# Which biaxial strain in the (0001) plane gives the target strain normal to the plane for GaAlN2 (P3m1)

I searched for the biaxial strain in the (0001) plane that gave GaAlN2 (P3m1) a strain normal to the plane of 0.8 % within 0.1 %, calculating each setting with r2SCAN in VASP 6.6.1. The set of settings open to calculation was -1.6, -0.8, +0.8 and +1.6 %, and nothing else.

The starting point was +1.6 %, and the run there gave −0.8 %. The result so far was too low, and a crystal that is stretched in a plane usually gets thinner across it. That pointed to −0.8 % as the next setting, which gave 0.4 %. The last two runs, joined by a straight line, pointed to about −1.60 %. The closest setting I could use was −1.6 %, and it gave 0.8 %. That matched the target of 0.8 % within the tolerance, so I stopped.